# Crystals that contain sulfur with a desired band gap

HSE06@PBE calculations in GPAW, one candidate at a time, are used to find which of 13 crystals that contain sulfur reaches a band gap of 2.53 eV within 0.10 eV. Geometries come from an earlier relaxation with PBE. Already known for all candidates is the mean atomic mass, shown below.

```
candidate   structure  mean atomic mass (u)
Pb6SeS5          P2/m                123.54
RbK5S6           Amm2                 39.44
LiAuS2           C2/c                 67.01
Zn2Cd2HgS5         Cm                 71.65
WSO6             P4mm                 38.99
Zn6Te2Se3S       P3m1                 76.37
Rh2S3            R-3c                 60.40
Na2SO4           Fddd                 20.29
NbTl3Se2S2       Fmm2                116.01
ZnS          wurtzite                 48.72
Na2ZnS2        P2_1/c                 35.10
Mg4TeSeS2        P3m1                 45.99
Zn2SO4           P2/c                 32.40
```

Guided by earlier results, in which crystals that contain sulfur with a higher mean atomic mass mostly show a smaller band gap, the search proceeds accordingly. Rh2S3 is tried first, with a band gap of 1.10 eV. Since the value lies below the target, we turn to Zn2SO4, whose mean atomic mass is lower at 32.40 u. It gives 3.48 eV. Linear estimation suggests a mean atomic mass of about 43.58 u. Among those left, Mg4TeSeS2 (45.99 u) is closest, with a result of 2.06 eV. A linear estimate places the target near a mean atomic mass of 41.49 u. The closest remaining candidate, RbK5S6 at 39.44 u, yields 2.53 eV. The search stops here: this is the crystal sought.